Using r2SCAN in VASP, I searched 9 cadmium-doped crystals for a change in volume per atom of 1.20 %, within 0.20 %, one calculation at a time. Earlier calculations already give the distance to the site's neighbours of each candidate, and I have collected them in the table below.

| candidate | crystal structure | defect | mean distance to neighbours (Å) |
|---|---|---|---|
| LiIO3 | P6_3 | Cd-doped, cell of 30 atoms | 2.298 |
| GeTe | R3m | Cd-doped, cell of 32 atoms | 3.085 |
| In3Ag3Hg2Te8 | P-4 | Cd-doped, cell of 32 atoms | 2.834 |
| AlCuRu | half-Heusler | Cd-doped, cell of 24 atoms | 2.503 |
| Na2SO4 | Fddd | Cd-doped, cell of 28 atoms | 2.609 |
| AlGa5Sb2As4 | Cm | Cd-doped, cell of 24 atoms | 2.640 |
| Al3Ga2InSb6 | P3m1 | Cd-doped, cell of 36 atoms | 2.789 |
| BiVO4 | I4_1/amd | Cd-doped, cell of 36 atoms | 2.448 |
| Sc3AlN4 | R-3m | Cd-doped, cell of 32 atoms | 2.285 |

Earlier results offer a useful hint for cadmium-doped crystals. Those with a larger distance to the site's neighbours mostly have a smaller change in volume per atom, so I chose with that in mind. The first candidate is Cd-doped In3Ag3Hg2Te8, and its change in volume per atom comes out as −0.03 %. Since the value is too low, I chose Cd-doped AlGa5Sb2As4, with a distance to the site's neighbours of 2.640 Å, which is smaller. The result is 1.32 %. That meets the target of 1.20 %, so this crystal is the one.